Suppose we need a crystal with an elastic constant C33 of 187 GPa, within 9 GPa, from a set of 9 crystals of three elements. Calculations with MACE-MPA-0 in MACE are done for one candidate after another.

Earlier calculations give the mean nearest-neighbour distance for every candidate, as listed in the following table.

| candidate | structure | mean nearest-neighbour distance (Å) |
|---|---|---|
| TiCr3Si4 | R3 | 2.3729 |
| Lu2CuO4 | I4/mmm | 2.0824 |
| AlNiCu | I4mm | 2.4865 |
| Ge3Sn2Pb3 | P3m1 | 2.7307 |
| GdScSi4 | I-4m2 | 2.5237 |
| Cd3BiO8 | R-3m | 2.1983 |
| AuPd2Sn | P4/mmm | 2.8488 |
| Ti2VC2 | P6_3/mmc | 2.0790 |
| HgCdTe2 | P4/mmm | 3.0823 |

For crystals of three elements, a larger mean nearest-neighbour distance mostly goes with a lower elastic constant C33, as earlier results show. We use this to choose among the candidates.

The search opens with GdScSi4, whose elastic constant C33 is 139 GPa.

The value lies below the target, so the next candidate should have a smaller mean nearest-neighbour distance. We choose TiCr3Si4 (2.3729 Å) and obtain 324 GPa.

Joining the two most recent results by a straight line, the target should lie at a mean nearest-neighbour distance of roughly 2.4846 Å. We therefore try AlNiCu (2.4865 Å) and obtain 203 GPa.

Here the search comes to an end without success. According to the guiding rule and the values computed so far, the wanted crystal should have a mean nearest-neighbour distance from 2.4865 Å to 2.5237 Å, but no untried candidate lies in that range. The nearest result was that of AlNiCu, 203 GPa.